### Tuning the band gap of Mg5HgSe2S4 (P3m1) by biaxial strain in the (11-20) plane

Using VASP 6.6.1 with LAK, we search for the biaxial strain in the (11-20) plane giving Mg5HgSe2S4 (P3m1) a band gap of 1.852 eV, within 0.007 eV. Structural relaxation was done separately, with HSE06. Any run has to use one of -4.5, -3, -1.5 and 0 %.

Starting at 0 %, the calculation yields 1.887 eV. Since the opening run used a limiting setting and its value was too high, only one side is left to try. Running -1.5 % next gives 1.851 eV. Since this falls within the tolerance, no further run is needed. An interpolation between runs gives about -1.46 % for exactly 1.852 eV.